The question considered here is which pressure brings the volume per atom of CdPbS2 (P3m1) to 29.8 Å³, to within 0.2 Å³. It is answered by calculations in SevenNet 0.13.0 with SevenNet-l3i5. Runs were possible at 0, 1.5, 3 and 4.5 GPa only, and the discussion below is confined to these settings.

Beginning at 0 GPa, the first run returns 30.9 Å³. At 1.5 GPa, the calculation gives 29.7 Å³. This setting was selected because the preceding value was too high and because pressure lowers the volume per atom. The deviation from the target is within the tolerance. The search is accordingly complete after two runs. An interpolation between the runs places the exact value of 29.8 Å³ at approximately 1.37 GPa.